Finding the number of layers that gives MoTe2 (P6_3/mmc) the wanted electron affinity

The goal is an electron affinity of 3.93 eV for MoTe2 (P6_3/mmc), within 0.01 eV. We vary the number of layers and calculate each setting with LDA in CP2K. The crystal structures used here are relaxed beforehand with rev-vdW-DF2. We pick the answer from 1, 2, 3 and 4 layers, because those are the only settings we can run.

Our first run uses 4 layers and returns 4.17 eV. We begin at the edge of the range and get a value that is too high. This leaves one direction open, so we continue with 3 layers and obtain 4.13 eV.

We keep going the same way and try 2 layers, which gives 4.06 eV. The last step goes the right way but not far enough, so we continue to 1 layer. It gives 3.93 eV. With this result inside the tolerance, the search is complete.